This memo tracks a search on ZrMnO3 (R3c). The biaxial strain in the (0001) plane is varied until the mean nearest-neighbour distance is 2.090 Å within 0.001 Å. All runs use rigid-ion Morse in LAMMPS. Results can be obtained only for -3, -2, -1 and 0 %.

The first run is at −3 %. It gives 2.078 Å. The last result was too low. The next step follows because stretching a crystal usually moves its atoms apart. It is −2 %, which gives 2.084 Å. A straight line through the last two runs reaches the target at about −1.0 %. The nearest available setting is −1 %. It gives 2.090 Å. This falls within the tolerance, and the search is done.